Task: find the pressure at which TiSiO4 (F-43m) has a band gap of 4.242 eV (tolerance 0.020 eV). Calculations are run with PBEsol in VASP. No settings other than 0, 2, 4 and 6 GPa can be run.

Starting at 6 GPa, a value of 4.357 eV is found.

2 GPa was chosen next, because the first run, made at one end of the range, had given a value that was too high and left settings on only one side. It gave 4.187 eV.

By a straight line through the two latest results, the target lies at about 3.3 GPa. The run at 4 GPa, nearest to it, gives 4.275 eV.

No available setting reaches 4.242 eV within the tolerance. The target falls between the results at 2 GPa and 4 GPa, two neighbouring settings. Of these, 4 GPa is closer, with 4.275 eV. A linear estimate between the two results places the target at about 3.2 GPa.